### Selecting a candidate by effective electron mass from crystals that contain nitrogen

This memo reports a search among 14 crystals that contain nitrogen for one with an effective electron mass of 0.580 mₑ, to within 0.010 mₑ. Candidates are calculated one after another with SCAN using VASP. The crystal structures had been relaxed with PBEsol before these calculations.

For each candidate, the minimum direct gap is already known from earlier calculations:

| candidate | minimum direct gap (eV) |
|---|---|
| Lu3InN4 (P4/mmm) | 0.910 |
| Y2ScAlN4 (R3m) | 1.567 |
| Al2BAsN4 (Cm) | 1.983 |
| TaRuCN (R3m) | 0.652 |
| Si3N2O3 (Cmc2_1) | 3.850 |
| YGaN2 (R-3m) | 2.401 |
| Y5InN6 (C2/m) | 1.790 |
| ScAl2N3 (I-4m2) | 2.946 |
| Al6PN5 (Cm) | 1.128 |
| YScGaN3 (P3m1) | 2.228 |
| ScGaInN3 (P3m1) | 2.229 |
| Hf5SiN8 (F-43m) | 1.520 |
| SrLi4N2 (I4_1/amd) | 1.595 |
| ScInN2 (R-3m) | 1.938 |

As earlier results for crystals that contain nitrogen show, a larger minimum direct gap usually means a larger effective electron mass. Candidates are chosen with this in mind.

The first candidate is Hf5SiN8, and its effective electron mass comes out as 0.304 mₑ. Since the result falls short, YGaN2 is chosen for its larger minimum direct gap of 2.401 eV. Result: 0.425 mₑ. On a linear estimate, the target corresponds to a minimum direct gap of about 3.530 eV. Running Si3N2O3, the closest remaining candidate at 3.850 eV, gives 0.580 mₑ. Target of 0.580 mₑ met. This crystal is the one the search was after.